This report tracks a search for the share of Se replaced by S that brings the volume per atom of Ga2TeSe2 (I4_1md) to 26.632 Å³ within 0.200 Å³, using r2SCAN in VASP. Runs are possible only at 0, 25, 50, 75 and 100 %.

We start at 50 % and obtain 27.452 Å³. Too high. One point gives no direction, so the second run is at 100 %, giving 25.971 Å³. A linear estimate from the last two runs puts the target near 78 %. We run at 75 %, the closest available setting, and get 26.760 Å³. This is close enough to the target, and the search ends after three runs.

Each run from this report appears below in the sequence in which it was made.

\begin{tabular}{lr}
\hline
share replaced (\%) & volume per atom (Å³) \\
\hline
50 & 27.452 \\
100 & 25.971 \\
75 & 26.760 \\
\hline
\end{tabular}